**Searching crystals that contain titanium for a given formation energy**

The aim is to find, among 11 crystals that contain titanium, a crystal whose formation energy is −1.10 eV/atom to within 0.10 eV/atom. Candidates were calculated one after another using r2SCAN in VASP.

Values of the mean nearest-neighbour distance from earlier calculations are available for all candidates and are shown in the table.

| candidate | structure | mean nearest-neighbour distance (Å) |
|---|---|---|
| TiMoSi3Ge | Amm2 | 2.63 |
| TiTaMoSi6 | P2 | 2.53 |
| TiTaAl5Co | P4/mmm | 2.67 |
| PbTiO3 | I4/m | 1.92 |
| TiTa | P-3m1 | 2.88 |
| MgTiN2 | P3m1 | 2.02 |
| TiSiSnO6 | P1 | 1.71 |
| TiSi2GeO8 | P3m1 | 1.66 |
| SrCaTi2O6 | P4mm | 2.08 |
| TiVGe2 | Immm | 2.56 |
| TiCrCuS4 | Imma | 2.30 |

The selection is guided by earlier results for crystals that contain titanium: in these, a larger mean nearest-neighbour distance mostly goes with a higher formation energy.

1. A first calculation on TiTaMoSi6 yields −0.47 eV/atom.
2. The next candidate is TiCrCuS4, selected for its smaller mean nearest-neighbour distance of 2.30 Å, since the previous value was too high. Its result is −1.16 eV/atom.

This crystal meets the target within the tolerance and is the one sought.